**Finding a crystal with a given band gap among crystals that contain gallium**

The search covers 11 crystals that contain gallium. The goal is a band gap within 0.050 eV of 0.383 eV, computed with LDA (VWN) in FLEUR MaX-R8.1 for one candidate after another. The crystal structures had been relaxed with PBEsol before these calculations. The table lists the known mean atomic mass of every candidate.

```
candidate  structure  mean atomic mass (u)
GaAlP2          P3m1                  39.7
Y2GaInN4         R3m                  52.3
Ga2InP3        I-4m2                  57.9
AlGa3H12        R-3m                  15.5
ScGaPd2      Heusler                  81.9
Ga3AlAs4       P-4m2                  67.0
ScAlGaN3        P3m1                  30.6
GaBAsN          P3m1                  42.4
Al3GaH12        R-3m                  10.2
Al3GaSb4       P-43m                  79.7
Ga2Fe6C       P4/mmm                  54.1
```

The choice follows a trend from earlier results for crystals that contain gallium: where the mean atomic mass is higher, the band gap is mostly smaller. The first candidate is Ga2InP3, with a band gap of 1.019 eV. To bring the value down, the next choice has a higher mean atomic mass: ScGaPd2, with 81.9 u, giving 0.000 eV. A straight line through the last two results puts the target at a mean atomic mass of about 72.9 u. Of the remaining candidates, Ga3AlAs4 comes nearest (67.0 u) and gives 0.577 eV. A straight line through the two latest results reaches the target at a mean atomic mass near 72.0 u. Al3GaSb4 has the closest mean atomic mass of the remaining crystals, 79.7 u, and yields 0.371 eV. This is the crystal the search was looking for. It took four runs.